Which shear strain between [11-20] and [0001] puts the mean nearest-neighbour distance of KNaF2 (R-3m) at 2.3754 Å, within 0.0040 Å? Calculations with PBEsol in ABINIT 10.8.3 settle it. Runs are only available at 0, +2.25, +4.5 and +6.75 %.

A first run at 0 % gives 2.4481 Å.
The value from the first run, at the edge of the available settings, is too high. That leaves one direction only, and +4.5 % gives 2.3985 Å.
A linear estimate from the last two runs points to about +6.6 %, so I ran the nearest setting, +6.75 %: 2.3744 Å.
This is within the tolerance, and the search is done.

The table lists every run from above in the order it was made.

```
strain (%)  mean nearest-neighbour distance (Å)
0                                        2.4481
4.5                                      2.3985
6.75                                     2.3744
```